Selecting a crystal from crystals that contain magnesium by its volume per atom

This search looks among 12 crystals that contain magnesium for one whose volume per atom equals 10.32 Å³, within 0.60 Å³. Candidates are calculated one after the other with PET-OMAD-S in UPET 0.3.1.

The search is guided by the mean atomic mass, which is known for each candidate and listed here.

```
candidate   structure  mean atomic mass (u)
Mg2CdAsP         Pmm2                  53.4
MgCd3O4         Pm-3m                  53.2
Li3MgGa4        P-4m2                  40.5
MgCd2Se2S        Imm2                  73.2
Mg5Zn5Ag2          Pm                  55.3
MgSn2PbTe4       Cmmm                 122.4
Mg3Cd5Si4       P-43m                  62.3
Mg5TeSe4         Imm2                  56.5
MgZnSe2        P6_3mc                  61.9
MgPbBi2        P4/mmm                 162.4
Mg5Ge3H        I4/mcm                  37.8
MgO2             R-3m                  18.8
```

Previous results for crystals that contain magnesium point to a common trend, in which candidates with a higher mean atomic mass mostly have a larger volume per atom. This trend is used to pick the next candidate.

The first calculation is for MgCd2Se2S. Its volume per atom comes out as 26.19 Å³. To bring the value down, the next candidate should have a lower mean atomic mass. The choice is MgO2, at 18.8 u, which gives 10.01 Å³. This crystal is the one that was looked for, so the search ends here.